We determine the share of Zn replaced by Cd for which the formation energy of MgZn2O3 (Cm) comes to −1.8669 eV/atom, within 0.0200 eV/atom, by a sequence of calculations with LDA in VASP 6.6.1. At settings other than 0, 25, 50, 75 and 100 %, no runs could be done.

A first run is made at 0 %. It gives −2.1498 eV/atom.

The first run was made at one end of the available range of settings, and its value was too low. Only settings on one side therefore remain, and the next run, at 25 %, gives −2.0496 eV/atom.

By a linear estimate based on the last two runs, the target lies at about 71 %. The next run is therefore at 75 %, with the result −1.8756 eV/atom.

With this value the tolerance is met, and the search is complete.